We look for a crystal with an estimated Vickers hardness of 5.04 GPa, within 0.08 GPa, among 10 crystals that contain antimony, calculating one candidate after another with PBEsol in VASP 6.6.1.

Earlier calculations already give the bulk modulus of each candidate, as the table below shows.

\begin{tabular}{lrr}
\hline
candidate & structure & bulk modulus (GPa) \\
\hline
AlInSbAs & P3m1 & 54.2 \\
Al4SbAs3 & I-42m & 66.7 \\
Ga4Sb2AsP & I-42m & 61.4 \\
In3BSb4 & P-43m & 51.6 \\
Al4SbAs2P & P3m1 & 68.9 \\
AlIn3Sb3P & R3m & 49.4 \\
Al3InSb4 & P-4m2 & 51.0 \\
Al6Sb3As2P & P3m1 & 63.9 \\
Ga4Sb2AsP & P-42m & 61.6 \\
GaIn3SbP3 & Pm & 60.6 \\
\hline
\end{tabular}

For crystals that contain antimony, past results indicate that the bulk modulus and the estimated Vickers hardness tend to rise together. A higher bulk modulus therefore points to a higher estimated Vickers hardness, which informs the next choice. For In3BSb4, the first crystal calculated, the estimated Vickers hardness is 3.60 GPa. That is too low, so the next candidate should have a higher bulk modulus: Al6Sb3As2P, with 63.9 GPa. It gives 5.04 GPa. With that result, the search has found its crystal, after two runs.